The task is to find, among 14 crystals that contain sodium, a crystal whose mean nearest-neighbour distance is 2.35 Å within 0.04 Å. Calculations with PBEsol in GPAW treat one candidate after another. The mean atomic mass of each candidate is already known and listed below.

```
candidate   structure  mean atomic mass (u)
NaSbTe2          R-3m                 100.0
NaTlF2           R-3m                  66.3
Na2AgSn         F-43m                  68.1
Na2PdH4        I4/mmm                  22.3
NaAu3           Fm-3m                 153.5
NaHg        CsCl type                 111.8
NaAg2SbTe4      I-42m                 108.9
NaNbO3         P4/mbm                  32.8
Na6TeC          P-6m2                  34.7
Na2TeO3           P-3                  36.9
NaMgHCl2         P2/m                  23.8
NaLaCu10       P6/mmm                  66.4
K2NaBiF6       P4/mmm                  42.4
KNaLi2Te2        Pccm                  55.2
```

Previous work on crystals that contain sodium shows that their mean atomic masses and mean nearest-neighbour distances mostly increase together, which guides the selection.

1. The calculation for NaTlF2, the first candidate, gives 2.46 Å.
2. To lower the result, we choose K2NaBiF6, whose mean atomic mass of 42.4 u is lower. The calculation gives 2.33 Å.

That settles the search: this crystal is the one wanted.